At which biaxial strain in the (0001) plane does the volume per atom of TaCr5N6 (P-6m2) reach 8.359 Å³, within 0.040 Å³? MACE-MPA-0 calculations in MACE are used to find out. Runs are restricted to -3, -1.5, 0, +1.5 and +3 %, with no intermediate settings possible.

Starting from 0 % gives 8.735 Å³.

The search moves to -3 %, because the value is too high and stretching a crystal usually gives it more volume. The result there is 8.349 Å³.

That matches the target of 8.359 Å³ within the tolerance, and the search stops here.

Interpolation between the runs puts the exact value of 8.359 Å³ at about -2.92 %.